### Finding a crystal with a given formation energy among crystals that contain gallium

This example searches among 11 crystals that contain gallium. The goal is a formation energy of -2.348 eV/atom, within 0.080 eV/atom. Each run calculates one candidate with PBE+U in VASP 6.6.1.

Earlier calculations give the volume per atom of each candidate. They are listed below.

| candidate | structure | volume per atom (Å³) |
|---|---|---|
| Eu3Ga4Ni4 | I-43m | 19.36 |
| GdGa2Fe4 | Pnnm | 15.16 |
| Eu2MnGa8 | P4/mmm | 20.36 |
| GaCoAg2F7 | Imma | 13.92 |
| Sr2GaNiO5 | Ima2 | 13.78 |
| Gd3Ga7Cu4 | C2/m | 17.97 |
| Gd2Ga3Ru | P6_3/mmc | 19.40 |
| GdGaPd2 | Pnma | 18.97 |
| Gd2Ga9Ir3 | Cmcm | 17.15 |
| Gd5Al2Ga | I4/mcm | 27.43 |
| Gd4Ga6Ir7 | Im-3m | 17.91 |

Among crystals that contain gallium, a larger volume per atom mostly goes with a higher formation energy. This is known from earlier results, and it guides our choice.

1. For GaCoAg2F7, the first candidate, we get -2.174 eV/atom.
2. Too high. We move to a smaller volume per atom and choose Sr2GaNiO5 (13.78 Å³). This gives -2.360 eV/atom.

The search ends here, since this crystal is the one we looked for.